For HfO2 (P4_2/nmc), the minimum optical phonon frequency depends on strain along [001] under uniaxial stress. Which value gives 105.0 cm⁻¹, within 2.0 cm⁻¹? PBEsol calculations in Quantum ESPRESSO 7.5 decide. For this search, the available settings are -1.5, 0, +1.5 and +3 %. Values in between cannot be calculated.

We start at +1.5 %. The result is 84.9 cm⁻¹.

Below target. To learn which way to move, a second run is made at -1.5 %. It gives 109.8 cm⁻¹.

The target lies between the results at -1.5 % and +1.5 %. So 0 %, between the two, comes next. It gives 101.9 cm⁻¹.

At this point the search stops. Neither -1.5 % nor 0 % is within the tolerance, although 105.0 cm⁻¹ lies between their results. The two are neighbours. Closest is 0 %, with 101.9 cm⁻¹. Interpolating linearly gives about -0.6 % for the target.